Finding the right strain along [1-100] under uniaxial stress for the minimum direct gap of Ga3InTe4 (P3m1)

In this part we want to find the strain along [1-100] under uniaxial stress at which the minimum direct gap of Ga3InTe4 (P3m1) reaches 0.168 eV, within 0.010 eV. To answer this we ran calculations with PBE+D3(BJ) in GPAW. Our choice was restricted to the settings we could actually run, which were -2, -1, 0 and +1 %.

The first run, at 0 %, gives 0.258 eV.

The value is above the target, but from a single run we do not know in which direction to move. A second run at −1 % gives 0.339 eV.

Drawing a straight line through the last two results puts the target near +1.1 %, so we ran the closest available setting, +1 %, and got 0.172 eV.

So the answer is +1 %, where the value is 0.172 eV. Getting there took three runs.